## Matching a given elastic constant C13 among crystals that contain scandium

The elastic constant C13 of 12 crystals that contain scandium is calculated one candidate at a time, with PET-OMat-S in UPET, until one comes within 3.0 GPa of 37.5 GPa. Earlier calculations give the following values of mean nearest-neighbour distance for the candidates.

```
candidate   structure  mean nearest-neighbour distance (Å)
Mg2ScSe3F       P-6m2                               2.5820
ScAl2In3N6       P31m                               1.9998
ScInS2       P6_3/mmc                               2.7414
YSc7N8         P4/mmm                               2.2384
La3ScAl2O9     P4/mmm                               2.0760
ScVHg            I4mm                               2.8965
ScAl5N6         P-4m2                               1.9290
Y3Sc3AlN7         R3m                               2.2917
ScAuTe2           R3m                               2.7735
Sc3AlInN5         R3m                               2.2192
ScZrMnCo         P4mm                               2.7340
YScGe          I4/mmm                               2.9553
```

For crystals that contain scandium, a larger mean nearest-neighbour distance has in earlier results usually been accompanied by a lower elastic constant C13. The next candidate was selected accordingly. The first calculation, for ScAuTe2, yields an elastic constant C13 of 3.8 GPa. This result is too low, so a crystal with a smaller mean nearest-neighbour distance is taken next: Mg2ScSe3F, with 2.5820 Å. It gives 37.8 GPa. This crystal is therefore the one sought.